### Screening films that contain molybdenum for one particular density of states near the Fermi level

The task is to find, among 11 films that contain molybdenum, one with a density of states near the Fermi level of 0.473 states/eV per atom, give or take 0.020 states/eV per atom. Each candidate is calculated in turn with LDA in VASP 6.6.1.

The following table shows the mean nearest-neighbour distance of each candidate. These values come from earlier calculations.

```
candidate       crystal structure                     film  mean nearest-neighbour distance (Å)
MoSiAs(001)                     –   8 Å, As at the surface                                 2.60
MoN(11-20)               P6_3/mmc                    5.6 Å                                 2.06
WMoGe2(10-10)                   –   8 Å, Ge at the surface                                 2.49
TiMoN2(11-20)               P-3m1                    9.9 Å                                 2.06
PtIrMo2(001)                    –  10 Å, Ir at the surface                                 2.65
PtMo(001)                       –  10 Å, Pt at the surface                                 2.68
MoO2(001)                P4_2/mnm                    6.7 Å                                 1.91
TaWMo(100)                   Fmm2                    6.3 Å                                 2.57
Mo3AsP2(10-10)                  –   8 Å, As at the surface                                 2.38
ZrMoCN(11-20)                P3m1                    7.5 Å                                 2.09
WMoN2(100)                   Pnnm                    9.8 Å                                 2.10
```

Earlier results for films that contain molybdenum show a pattern. Those with a larger mean nearest-neighbour distance mostly have a higher density of states near the Fermi level. That helps steer the search.

First up is MoO2(001), with a result of 0.244 states/eV per atom.

The result is too low. The next pick is WMoN2(100), with a larger mean nearest-neighbour distance of 2.10 Å. It returns 0.470 states/eV per atom.

This crystal is the one the search was looking for.